Finding a crystal with a given minimum direct gap among crystals that contain tin

The target is a minimum direct gap of 1.89 eV, with a tolerance of 0.06 eV, and the candidates are 14 crystals that contain tin. Their minimum direct gap is calculated one by one with r2SCAN+D3(BJ) in GPAW 26.7.0. The geometries were taken from an earlier relaxation with PBE+D3(BJ).

The known values of the mean atomic mass for the candidates are collected in the following table.

```
candidate  structure  mean atomic mass (u)
HgSnSe2           Cm                119.31
ZnSnO2          P4mm                 54.02
SnPbI6            R3                135.91
SnS2           I-42d                 60.94
SnPbP2           R3m                 96.96
GeSnAs2         P3m1                 85.30
SnSe2         P6_3mc                 92.22
SnS2       CdI2 type                 60.94
CdSnO2          P4mm                 65.78
MgSnO2          P4mm                 43.75
ZnSn3O4         P4mm                 60.69
ZnCd2SnO4       Amm2                 59.11
SnSeS         P2_1/m                 76.58
SnO           Pmn2_1                 67.35
```

The choice was guided by a trend seen in earlier results for crystals that contain tin, namely that a higher mean atomic mass mostly comes with a smaller minimum direct gap. The first candidate is HgSnSe2, and its minimum direct gap comes out as 0.64 eV. The value falls short of the target, and the search therefore moves to a lower mean atomic mass. For CdSnO2, with a mean atomic mass of 65.78 u, the result is 1.28 eV. With the result too low, MgSnO2 is chosen next for its lower mean atomic mass of 43.75 u. It gives 2.35 eV. The last two results define a straight line that reaches the target at a mean atomic mass of about 53.22 u. Of the candidates not yet calculated, ZnSnO2 (54.02 u) is closest, and its result is 2.07 eV. By a linear estimate from the last two runs, the target lies at a mean atomic mass of about 60.62 u. The calculation for the nearest remaining candidate, ZnSn3O4 with 60.69 u, gives 1.91 eV. This value meets the target within the tolerance, so this crystal is the one being looked for.